Calculations with PBE in the unnamed plane-wave code were used to determine at which strain along [010] under uniaxial stress the mean nearest-neighbour distance of SiGe5Sn4 (Imm2) came to 2.6014 Å, within 0.0010 Å. The calculations were restricted to the settings -1.5, 0, +1.5 and +3 %, and no other values were accessible.

Starting at +3 %, the first result was 2.6142 Å. The result up to this point had been too high. As stretching a crystal usually moves its atoms apart, 0 % lay on the side that should correct this, and it gave 2.6007 Å. This was within the tolerance, and the search ended there.